The biaxial strain in the (010) plane at which the strain normal to the plane of Mg2ZnO3 (Immm) reaches -1.52 %, within 0.10 %, is sought here by calculations with revPBE in SIESTA. The settings considered here are restricted to -2, -1, +1 and +2 %.

The search is begun at +1 %, where -0.74 % is found. It is known that a crystal that is stretched in a plane usually gets thinner across it. With the current value too high, the calculation was therefore repeated at +2 %, which yielded -1.50 %. The result is therefore sufficiently close to the target of -1.52 %, and no further runs were needed.